The task is to find the pressure at which LiGa2Pd (Heusler) has a volume per atom of 13.47 Å³, to within 0.07 Å³. The calculations use PBEsol in VASP 6.6.1. For this question, results exist at 0, 5, 10 and 15 GPa only.

At 0 GPa, the starting point, the result is 14.07 Å³. The value so far is too high. Since pressure lowers the volume per atom, the next setting to try is 5 GPa, which gives 13.46 Å³. That result is close enough to the target of 13.47 Å³, and no further runs are needed. If one interpolates between the calculated points, 13.47 Å³ itself would be reached near 4.92 GPa.